Pressure needed for a given lattice parameter b in Al3B5As8 (Pm)

At which pressure does the lattice parameter b of Al3B5As8 (Pm) reach 3.271 Å, within 0.004 Å? Calculations with PBE+D3(BJ) in the unnamed plane-wave code answer this. Runs are possible only at 0, 1.5, 3 and 6 GPa.

The search begins with a run at 0 GPa, which gives 3.293 Å.

The value so far is too high. We know that pressure usually shortens the lattice parameters. This points to 1.5 GPa as the next setting. It gives 3.272 Å. This falls within the tolerance of the target value, 3.271 Å. The search ends after two runs.